Calculations with GFN1-xTB, run in tblite 0.8.0, are used to find the biaxial strain in the (001) plane that brings the density of Si2GeSn (Pmm2) to 4.04 g/cm³, allowing 0.01 g/cm³ either way. The choice is limited, as the calculations can be carried out only at 0, +1.5, +3 and +4.5 %.

We begin at +3 %, which yields 4.08 g/cm³.

At this point the value is too high. It is well established that stretching a crystal usually lowers its density, so +4.5 % is the sensible next step. It gives 4.05 g/cm³. The result is within the tolerance, so the search finishes after two runs.